# Control of the biaxial strain in the (0001) plane to set the maximum zone-centre phonon frequency without LO shift of CdZnS2 (P3m1)

At which biaxial strain in the (0001) plane does CdZnS2 (P3m1) attain a maximum zone-centre phonon frequency without LO shift of 344.28 cm⁻¹ (tolerance 1.00 cm⁻¹)? This is addressed with PBE calculations performed in the unnamed code. Calculations are available only at the following settings: -4.5, -3, -1.5 and 0 %.

The search starts at 0 %, giving 321.42 cm⁻¹.

An extreme setting was tried first. Its result was too low, which leaves only the settings on one side of it. Of these, −3 % is run next and gives 335.60 cm⁻¹.

From a straight line through the last two runs, the target lies at about −4.8 %. The run at −4.5 %, the closest available setting, gives 344.11 cm⁻¹.

As this is within tolerance of the target value, no further runs are needed.